The question here is which pressure brings the band gap of MgO (rock salt) to 4.174 eV within 0.010 eV, and we address it with PBE in CP2K. Runs were possible at 0, 1.5, 3 and 4.5 GPa and at no other settings, which limits the question to these points.

We begin at 0 GPa, which yields 4.081 eV.

With the first run at a limit of the range and its value too low, the search could move in one direction only. It turned next to 1.5 GPa, and the result was 4.174 eV.

This meets the target of 4.174 eV within the tolerance, and the search stops.